Screening crystals that contain lanthanum for a chosen maximum zone-centre phonon frequency without LO shift

Using MACE-MPA-0+D3(BJ) in MACE, we calculate the maximum zone-centre phonon frequency without LO shift of 15 crystals that contain lanthanum one at a time until we find one that reaches 370.5 cm⁻¹ within 20.0 cm⁻¹.

The following table summarises the mean nearest-neighbour distance for all candidates, as obtained in earlier calculations.

\begin{tabular}{lr}
\hline
candidate & mean nearest-neighbour distance (Å) \\
\hline
LaAl2GaO6 (R3) & 1.9647 \\
LaZrNO2 (Pmma) & 2.1448 \\
LaScTa2O8 (Cm) & 1.9907 \\
La2O3 (P-3m1) & 2.4261 \\
La2ZnPbO6 (P4/mmm) & 2.1631 \\
LaHfNO2 (Pmma) & 2.1428 \\
La5ScO9 (P3m1) & 2.3466 \\
NaLaSn2O6 (Fm-3m) & 2.1904 \\
LaYAl2O6 (P4/mmm) & 2.0216 \\
LaIn2AsO6 (P-3m1) & 2.1791 \\
KLaHf2O6 (P4/mmm) & 2.2083 \\
LaNb2AlO8 (C2) & 1.9293 \\
LaSc3S6 (Imm2) & 2.5294 \\
LaSc3Se6 (Imm2) & 2.6590 \\
KLaZr2O6 (Pmm2) & 2.1929 \\
\hline
\end{tabular}

Since earlier results for crystals that contain lanthanum mostly pair a larger mean nearest-neighbour distance with a lower maximum zone-centre phonon frequency without LO shift, we can use the mean nearest-neighbour distance to steer the search among these candidates. Our first choice is LaZrNO2, for which we obtain 897.0 cm⁻¹. As the last result is too high, we pick LaSc3Se6, whose mean nearest-neighbour distance of 2.6590 Å is larger, and find 249.0 cm⁻¹. By a linear estimate from the last two results, the target should lie at a mean nearest-neighbour distance of about 2.5626 Å. The candidate left that comes nearest is LaSc3S6, with 2.5294 Å, and its result is 377.5 cm⁻¹. With this result inside the tolerance, we have found the crystal we were looking for.